**The lattice parameter b of Ta2Nb2C3 (R3m) as a function of share of Nb replaced by Mo**

Calculations with r2SCAN in the unnamed code are used to answer one question: at which share of Nb replaced by Mo does Ta2Nb2C3 (R3m) reach a lattice parameter b of 3.1096 Å, within 0.0010 Å? The available settings are limited to 0, 25, 50, 75 and 100 %. Other settings cannot be computed.

We start at 0 %. The result is 3.1277 Å. The first setting tried was the outermost one available. The value it produced was too high. Only one direction is left open. The next run uses 50 % and returns 3.1149 Å. The last two runs define a straight line. It meets the target at about 71 %, so we take the nearest setting, 75 %. The result is 3.1090 Å. That value is near enough to the target, so we stop after three runs.